# Search for the strain along [100] under uniaxial stress that sets the density of Al2Cu (I4/mmm)

Using PBEsol in VASP, runs at several settings of the strain along [100] under uniaxial stress are made until the density of Al2Cu (I4/mmm) lies within 0.004 g/cm³ of 4.579 g/cm³. The available settings are limited to -2, -1, 0, +1 and +2 %.

The search begins at 0 %, with a result of 4.556 g/cm³. So far the value is too low. The next setting, -1 %, is chosen on the side indicated by the fact that stretching a crystal usually lowers its density, and it gives 4.576 g/cm³. This run is within the tolerance, and the search concludes after two runs.